## MgO (rock salt): reaching a target electronic permittivity by varying the share of Mg replaced by Zn

Search for MgO (rock salt): at what share of Mg replaced by Zn is the electronic permittivity equal to 3.84, within 0.10? Each run is a PBE calculation in Quantum ESPRESSO. Runs are available only at 0, 25, 50, 75 and 100 %.

The first run is at 0 %. It gives 3.23. The first run used the setting at the end of the range, and its value was too low. Only settings on one side remain. The next run uses 25 % and gives 3.77. That is close enough to 3.84. Search done after two runs.